Adjusting biaxial strain in the (001) plane to set the volume per atom of SrRuO3 (I4/mcm)

Target: volume per atom of SrRuO3 (I4/mcm) equal to 12.685 Å³, tolerance 0.020 Å³. Variable: biaxial strain in the (001) plane. Method: PBE. Program: GPAW. Runs are available only at the following settings: -1, 0, +1 and +2 %.

First run: setting 0 %, result 12.387 Å³. The current result is too low. It is known that stretching a crystal usually gives it more volume. Accordingly, +2 % is chosen next. Result: 12.691 Å³. The result agrees with the target of 12.685 Å³ within the tolerance. The search is complete after two runs. Interpolation between the runs gives exactly 12.685 Å³ at about +1.96 %.